Target: a lattice parameter b of 3.470 Å for MgZn2O3 (Cm), within 0.010 Å, reached by adjusting the share of Zn replaced by Cd. Method: PBEsol, in VASP 6.6.1. Within this protocol, a run can be made at each of 0, 25, 50, 75 and 100 %, and at no setting outside this list.

The first run, at 75 %, gives 3.403 Å.

A second run at 25 % is needed, as the value is too low and one point alone cannot show which way to go. It yields 3.303 Å.

This went the wrong way. A run on the opposite side, at 100 %, gives 3.463 Å.

That is within the tolerance, and no further run is needed.

Each run mentioned above appears once in the table below, in the order of execution.

| share replaced (%) | b (Å) |
|---|---|
| 75 | 3.403 |
| 25 | 3.303 |
| 100 | 3.463 |